### Control of minimum direct gap in Al2In3As5 (R3m) by biaxial strain in the (0001) plane

We determine the biaxial strain in the (0001) plane at which the minimum direct gap of Al2In3As5 (R3m) reaches 0.718 eV to within 0.005 eV, using r2SCAN calculations in VASP 6.6.1. Runs are available exclusively at -1, 0, +1 and +2 %, and no intermediate settings were examined.

A first run is performed at +1 % and gives 0.683 eV.

This falls short of the target, and a single run does not indicate the direction of change, so a second run is performed at -1 %, giving 0.731 eV.

A linear estimate based on the last two runs places the target near -0.5 %. The closest setting available is 0 %, which yields 0.718 eV.

As this matches 0.718 eV within the tolerance, the procedure is complete after three runs.